# Crystals that contain chlorine: selection of a crystal with a given refractive index

A crystal with a refractive index of 1.64, within a tolerance of 0.02, is sought among 10 crystals that contain chlorine. Calculations are performed one crystal at a time, with PBEsol in VASP 6.6.1. The table below lists the band gap of the candidates, as determined in earlier calculations.

| candidate | structure | band gap (eV) |
|---|---|---|
| Li2H4BrClO2 | P2_1/m | 4.989 |
| Cs4IClF2 | P4/m | 3.185 |
| Na3LiCl4 | Pm-3m | 5.195 |
| LiCl | CsCl type | 4.438 |
| Cs2BrCl | R-3m | 4.500 |
| Rb2PtCl6 | Fm-3m | 1.797 |
| Na2HCl | R-3m | 3.879 |
| CaBrCl | Cmmm | 4.711 |
| YBi2ClO4 | P4/mmm | 1.291 |
| LiAg3Cl4 | Pm-3m | 0.908 |

In earlier results for crystals that contain chlorine, the band gap and the refractive index mostly move in opposite directions: a larger band gap goes with a lower refractive index. This trend is used in selecting the next candidate.

Li2H4BrClO2 was calculated first and yielded 1.70.

To bring the value down, the search moved to a larger band gap: Na3LiCl4, with 5.195 eV, gave 1.63.

The result lies within the tolerance, and the crystal is taken as the one that was looked for.